Finding the shear strain between [001] and [100] that gives Zn4CdSe4S (Imm2) a chosen band gap

For Zn4CdSe4S (Imm2), we search for the shear strain between [001] and [100] that brings the band gap to 2.10 eV, allowing a deviation of 0.01 eV. All runs use GLLB-SC in GPAW. The atomic positions and cell shapes come from an earlier relaxation with r2SCAN. Only the following settings are available for runs: 0, +1.2, +2.4 and +3.6 %.

Starting at 0 %, we find 2.22 eV.

The result at the extreme setting exceeds the target, which leaves settings on a single side. Of these, +1.2 % is the next to run, and it returns 2.19 eV.

Still short of the target, we go on in the same direction to +2.4 %, which yields 2.15 eV.

Drawing a straight line through the last two results, we expect the target near +3.9 %. We run at +3.6 %, the closest setting available, and obtain 2.10 eV.

Since this is within the tolerance, the search is finished after four runs.

The following table gathers each run mentioned above, arranged in the order in which it was made.

| strain (%) | band gap (eV) |
|---|---|
| 0 | 2.22 |
| 1.2 | 2.19 |
| 2.4 | 2.15 |
| 3.6 | 2.10 |